Search among 10 crystals of space group Fm-3m that contain oxygen for a volume per atom of 13.2 Å³ (tolerance 0.1 Å³). Each candidate run separately, LDA in VASP 6.6.1. Table of candidates with mean atomic mass, known in advance:

| candidate | mean atomic mass (u) |
|---|---|
| Sr2ZrSnO6 | 48.1 |
| KLaTi2O6 | 37.0 |
| Sr2LaZrO6 | 50.1 |
| Sr2TiPbO6 | 52.6 |
| Ca2ScTaO6 | 40.2 |
| La2RuBiO6 | 68.4 |
| LuTaGe2O6 | 59.7 |
| La2ScRuO6 | 52.0 |
| Sr2SnPbO6 | 59.7 |
| Sr2HfPbO6 | 65.7 |

Among crystals of space group Fm-3m that contain oxygen, those with a higher mean atomic mass have mostly had a larger volume per atom in earlier results, so the search uses mean atomic mass as a guide.

The first candidate, KLaTi2O6, gives 11.4 Å³. This is too low, so the next candidate has a higher mean atomic mass: La2ScRuO6, with 52.0 u. It gives 12.2 Å³. Below target, so higher mean atomic mass next: LuTaGe2O6, mean atomic mass 59.7 u, gives 13.2 Å³. This is the crystal sought. Search closed.